We ask at which biaxial strain in the (001) plane the maximum atomic spin moment of NaVS2 (C2/m) reaches 1.672 μB, within 0.008 μB, and answer this with calculations using PBEsol in VASP. Only the settings 0, +1.5, +3 and +4.5 % enter the calculations, so the answer must come from among them.

We begin at 0 % and obtain 1.508 μB.

With the first run at the edge of the range and its value too low, every remaining candidate lies on one side. The search turns to +3 % and obtains 1.618 μB.

Drawing a straight line through the two latest results puts the target near +4.5 %. At +4.5 %, the closest setting on offer, the result is 1.669 μB.

With this result inside the tolerance, the search concludes.